## Locating a crystal with a set maximum zone-centre phonon frequency without LO shift among crystals that contain lead

Which of 12 crystals that contain lead has a maximum zone-centre phonon frequency without LO shift of 747.6 cm⁻¹, within 30.0 cm⁻¹? Candidates are run in turn with PET-OMat-S in UPET 0.3.1.

Earlier calculations give the following values of volume per atom for the candidates.

```
candidate           volume per atom (Å³)
VPbSbN (P3m1)                     20.689
BaNbCrPbO6 (F-43m)                13.352
GePbTeS (R3m)                     28.177
TiPbSO2 (P4/mmm)                  15.748
CdPb2Te2Se (P-3m1)                31.307
Mg2Pb2SeS3 (P3m1)                 29.902
PbBi2Te4 (I-4m2)                  37.203
GdInPb (P6_3/mmc)                 28.459
Pb2TeSe (P3m1)                    40.918
Si2Ge3Pb (P3m1)                   25.319
Sr2MoPbO6 (Fm-3m)                 15.974
Na2Au2GePb (Cm)                   23.655
```

Among crystals that contain lead, a larger volume per atom has mostly gone with a lower maximum zone-centre phonon frequency without LO shift in earlier results, and the search uses this to choose the next candidate.

First candidate: TiPbSO2. Calculated maximum zone-centre phonon frequency without LO shift: 379.6 cm⁻¹. Since the result is below target, BaNbCrPbO6 is chosen for its smaller volume per atom of 13.352 Å³. It gives 761.9 cm⁻¹. The search ends with BaNbCrPbO6, which gives 761.9 cm⁻¹. Two runs were needed.